A step-by-step screen of crystals that contain iodine for a wanted maximum zone-centre phonon frequency without LO shift

In this example we have 14 crystals that contain iodine and want to find one whose maximum zone-centre phonon frequency without LO shift is 613.6 cm⁻¹, within 10.0 cm⁻¹. The maximum zone-centre phonon frequency without LO shift is calculated for one candidate at a time, using LDA in GPAW. We can draw on earlier calculations here, since they give the mean nearest-neighbour distance of every candidate. The table that follows summarizes them.

```
candidate	mean nearest-neighbour distance (Å)
Na2AgI3 (P-3m1)	3.05
RbPbI3 (cubic perovskite)	3.32
HfPI (P3m1)	2.65
Na3ICl2 (P-6m2)	2.85
Be2AsI (P3m1)	2.24
Rb3ICl2 (P-6m2)	3.27
TlI (CsCl type)	3.51
ZrPI (P3m1)	2.66
CsPbIBr2 (P4/mmm)	3.17
AuI (wurtzite)	2.74
CsBa2PI2 (P-6m2)	3.39
CsSnI2Br (P4/mmm)	3.17
CuI (P4/nmm)	2.60
CuI (wurtzite)	2.55
```

A helpful pattern comes from earlier results for crystals that contain iodine: when the mean nearest-neighbour distance is larger, the maximum zone-centre phonon frequency without LO shift is mostly lower. We use this to decide where to look.

1. For CsSnI2Br, the first candidate, the result is 78.0 cm⁻¹.
2. To bring the value up toward the target, we pick a crystal with a smaller mean nearest-neighbour distance, namely Be2AsI with 2.24 Å. It yields 617.9 cm⁻¹.

With this result we have found the crystal we were after, and no further calculations are needed. In total, the search for 613.6 cm⁻¹ took two runs.